Finding a crystal with a set maximum zone-centre phonon frequency without LO shift among crystals of space group R-3m

I have 11 crystals of space group R-3m to choose from, and I want one with a maximum zone-centre phonon frequency without LO shift of 1609.3 cm⁻¹ within 20.0 cm⁻¹. I compute the maximum zone-centre phonon frequency without LO shift for one candidate at a time, with r2SCAN+rVV10 in the unnamed plane-wave code. The table below gives the volume per atom of each candidate, as known from earlier calculations.

| candidate | volume per atom (Å³) |
|---|---|
| PbBr2 | 35.162 |
| PbI2 | 42.589 |
| PbAs2Te2S2 | 25.811 |
| PbAs2Te2Se2 | 27.245 |
| GeBi2Te4 | 32.502 |
| BaPbO2 | 23.662 |
| PbAs2Te2O2 | 21.103 |
| Bi2Te2S | 31.833 |
| Sc2PbTe4 | 31.321 |
| C | 8.919 |
| Cu3AgO2 | 13.870 |

Among crystals of space group R-3m, earlier results show that a larger volume per atom mostly goes with a lower maximum zone-centre phonon frequency without LO shift. I let this guide which candidate to try.

The first candidate is PbAs2Te2Se2, with a maximum zone-centre phonon frequency without LO shift of 213.8 cm⁻¹.

The value is too low. So the next pick is C, whose volume per atom is smaller, at 8.919 Å³. It gives 1613.4 cm⁻¹.

This is the crystal I was looking for, so the search ends after two runs.